# Si4GeSnC4 (P3m1): finding the biaxial strain in the (11-20) plane that gives a target strain normal to the plane

Using PBE in GPAW, we searched for the biaxial strain in the (11-20) plane at which Si4GeSnC4 (P3m1) has a strain normal to the plane of 0.858 %, within 0.200 %. Only -1.6, -0.8, +0.8 and +1.6 % are available as settings for the runs.

A first calculation at +0.8 % yields -0.388 %.

It is known that a crystal that is stretched in a plane usually gets thinner across it. The result so far was too low, so the next setting was -0.8 %. This gave 0.546 %.

A straight line through the last two runs reaches the target at about -1.33 %. The nearest available setting is -1.6 %, which gives 1.370 %.

The target of 0.858 % lies between the results for -1.6 % and -0.8 %. These settings are neighbours. Neither result is within the tolerance, so the search ends without a match. The closest result, 0.546 %, came from -0.8 %. Interpolating linearly between the two gives about -1.10 %.